Calculations with SevenNet-0, performed in SevenNet, are used to determine the pressure at which the lattice parameter a of Mg4SiSnO8 (P2/m) equals 5.06 Å to within 0.01 Å. Calculations are available only at the following settings: 0, 3, 6 and 12 GPa.

The initial setting is 0 GPa. This gives 5.15 Å. The result up to this point is too high. Given that pressure usually shortens the lattice parameters, the setting 6 GPa is examined next. It gives 5.10 Å. A linear estimate from the two latest runs gives approximately 10.8 GPa. The nearest available setting is 12 GPa, where the result is 5.07 Å. This value satisfies the tolerance, and the search therefore ends.